# The density of states near the Fermi level of crystals that contain titanium: a targeted search

Among 8 crystals that contain titanium, a crystal is sought whose density of states near the Fermi level equals 1.78 states/eV per atom to within 0.06 states/eV per atom. Candidates are calculated one after the other with PBEsol in VASP. The volume per atom of each candidate is known from earlier calculations and is listed below.

```
candidate	structure	volume per atom (Å³)
Ti3MoN4	Cmmm	9.43
Ti4TaC5	I4/mmm	10.16
Ti3Mo3Si4	Amm2	14.30
Zr2HfTiN4	P2/m	11.11
Ti3W	P4/mmm	16.15
TiGe	Cmcm	15.64
Ti3Rh	Cu3Au type	15.43
TiNi2PdGe4	Pm	14.83
```

In earlier results for crystals that contain titanium, the volume per atom and the density of states near the Fermi level mostly rise together: a larger volume per atom goes with a higher density of states near the Fermi level. This is used to select candidates.

A first calculation for TiGe yields 0.47 states/eV per atom. Since the value is too low, a candidate with a larger volume per atom follows, namely Ti3W with 16.15 Å³. The calculation gives 1.76 states/eV per atom. Having reached the target after two runs, the search ends with this crystal.